This search covers 11 crystals that contain nitrogen. The goal is a band gap of 4.2 eV within 0.1 eV, and we calculate candidates one at a time using GLLB-SC in GPAW. All calculations start from structures relaxed with HSE06.

The following table gives the known mean atomic mass of each candidate.

| candidate | mean atomic mass (u) |
|---|---|
| Si3Ge3N8 (C2) | 29.6 |
| Hf3Si3N8 (C2) | 52.3 |
| ZnCN2 (R-3m) | 26.4 |
| ScAlN2 (Cmmm) | 25.0 |
| SrZrN2 (R-3m) | 51.7 |
| ScBN2 (P3m1) | 20.9 |
| AlN (wurtzite) | 20.5 |
| Si3Sn3N8 (Imm2) | 39.5 |
| MgCN2 (R-3m) | 16.1 |
| AlN (P4_2/mnm) | 20.5 |
| AlGa2N3 (P3m1) | 34.7 |

Past results for crystals that contain nitrogen point the way: a higher mean atomic mass has mostly come with a smaller band gap, and the choice follows from that.

1. The first candidate is MgCN2, and its band gap comes out as 6.3 eV.
2. Being too high, this points towards a higher mean atomic mass. The candidate Si3Sn3N8, with a mean atomic mass of 39.5 u, gives 3.2 eV.
3. A straight line through the last two results puts the target at a mean atomic mass of about 32.0 u. Of the candidates left, Si3Ge3N8 comes nearest (29.6 u), and it gives 4.9 eV.
4. From a straight line through the last two results, the target lies at a mean atomic mass of about 33.7 u. The best match left is AlGa2N3, with 34.7 u, and it gives 4.0 eV.

We are closing this search with no hit. Judging by the results so far and the rule we searched by, the mean atomic mass of the wanted crystal should lie between 29.6 u and 34.7 u. None of the untried candidates has a mean atomic mass in that interval. The closest was AlGa2N3, with 4.0 eV.